## Pressure as a means to set the volume per atom of Sn2Se3S (P3m1)

This section finds the pressure at which Sn2Se3S (P3m1) has a volume per atom of 22.7 Å³, within 0.1 Å³. The runs use SevenNet-0+D3(BJ) in SevenNet. Runs are available only at 0, 1.5, 3, 4.5 and 6 GPa.

The first setting is 6 GPa. It gives 21.8 Å³. The result so far is too low. Since pressure lowers the volume per atom, the next setting is 4.5 GPa. It gives 22.2 Å³.

A linear estimate from the last two runs puts the target near 2.6 GPa. The closest available setting is 3 GPa, which gives 22.6 Å³. That is within the tolerance, so no further run is needed.